This section identifies which of 13 crystals that contain hafnium has a formation energy of −0.525 eV/atom, within 0.100 eV/atom. The formation energy is calculated for one candidate at a time with PBEsol in VASP 6.6.1. The mean atomic mass of each candidate is already known and is listed below.

| candidate | structure | mean atomic mass (u) |
|---|---|---|
| Hf2CoPd | Heusler | 130.58 |
| ZrHf2TiVN5 | Imm2 | 61.70 |
| ZrHfSi2O8 | Pm | 37.82 |
| HfTiV2O8 | Pmmm | 38.02 |
| ZrHfVSe6 | P3m1 | 88.28 |
| Zr5Hf2CN6 | Cm | 64.94 |
| HfTa3C2 | C2/m | 124.23 |
| HfPtS4 | P-4m2 | 83.64 |
| ZrHf3N2 | Amm2 | 109.12 |
| HfPd3 | Cu3Au type | 124.44 |
| Hf3TiO8 | Cmmm | 59.28 |
| HfNb3Se8 | Cmmm | 90.75 |
| HfTa3N4 | R-3m | 97.17 |

In earlier work on crystals that contain hafnium, crystals with a higher mean atomic mass were mostly found to have a higher formation energy. The search uses this tendency to select candidates.

The first candidate is HfTa3C2, with a formation energy of −0.645 eV/atom. As the result falls short of the target, the next candidate has a higher mean atomic mass. This is Hf2CoPd, at 130.58 u, which gives −0.476 eV/atom. With its result inside the tolerance, this crystal is the one sought, and no further candidates are examined.